The volume per atom of 12 crystals that contain lutetium is calculated one by one with AM05 in VASP 6.6.1 until one comes within 0.300 Å³ of 19.472 Å³.

Each candidate's mean atomic mass is known beforehand and is shown in the following table.

| candidate | structure | mean atomic mass (u) |
|---|---|---|
| LuYAl2O6 | P4/mmm | 41.38 |
| LuScAl2O6 | I-42m | 36.99 |
| LuYO3 | P3m1 | 62.37 |
| LuYV2O8 | I-4 | 41.15 |
| LuNbO4 | P-4m2 | 55.31 |
| LuAuGe | P6_3mc | 148.19 |
| LuYAl2O6 | Imm2 | 41.38 |
| LaLuAl2O6 | I-42m | 46.38 |
| LuYAl2O6 | I-42m | 41.38 |
| LuTaO4 | P-4m2 | 69.99 |
| LuPdGe | P6_3mc | 118.01 |
| LuH2 | fluorite | 59.00 |

In earlier results for crystals that contain lutetium, a larger volume per atom is mostly found together with a higher mean atomic mass. This helps in picking the next candidate.

LuScAl2O6 is calculated first. Its volume per atom is 9.503 Å³. With the value too low, a candidate with a higher mean atomic mass follows. LuAuGe, whose mean atomic mass is 148.19 u, gives 19.444 Å³. This is the crystal sought, since its result meets the target of 19.472 Å³.